# Locating a target density among crystals that contain hafnium

Calculations with r2SCAN in VASP, made for one candidate at a time, are to find which of 11 crystals that contain hafnium has a density of 6.68 g/cm³, within 0.30 g/cm³.

Below, each candidate is listed with its mean atomic mass, which is already known.

```
candidate,mean atomic mass (u)
HfSiO4 (I-4m2),45.10
HfO2 (Cm),70.16
HfN (zinc blende),96.25
HfN (NiAs type),96.25
HfTaN2 (R-3m),96.86
HfO2 (P2_1/c),70.16
HfO2 (P4_2/nmc),70.16
HfN (CsCl type),96.25
Hf2Pd2Se2Br2O3 (P-3m1),85.05
HfO2 (rutile),70.16
HfSi2 (Cmcm),78.22
```

Among crystals that contain hafnium, a higher mean atomic mass has mostly gone together with a higher density in earlier results, and the choice of candidates follows this trend. HfN (zinc blende) is taken first, with a result of 10.99 g/cm³. This is too high, so a crystal with a lower mean atomic mass comes next: HfO2 (Cm), with a mean atomic mass of 70.16 u. It gives 10.45 g/cm³. Too high a result calls for a lower mean atomic mass. The choice falls on HfSiO4, whose mean atomic mass is 45.10 u, and it gives 6.71 g/cm³. The value matches 6.68 g/cm³ within the tolerance, so this is the crystal sought.